Tuning the volume per atom of ScAlN2 (R3m) by pressure

Calculations with r2SCAN in GPAW 26.7.0 are used to find the pressure at which the volume per atom of ScAlN2 (R3m) comes to 11.43 Å³, to within 0.05 Å³. Calculations are available only at 0, 4, 8 and 16 GPa.

The first run, at 0 GPa, gives 12.43 Å³.

Because pressure lowers the volume per atom, a value that is too high points to 8 GPa as the next setting. This run gives 11.90 Å³.

On a linear estimate from the last two points, the target would be met at about 15.1 GPa. A run at 16 GPa, the nearest setting available, gives 11.46 Å³.

The result meets the target of 11.43 Å³ within the tolerance, so the search stops after three runs.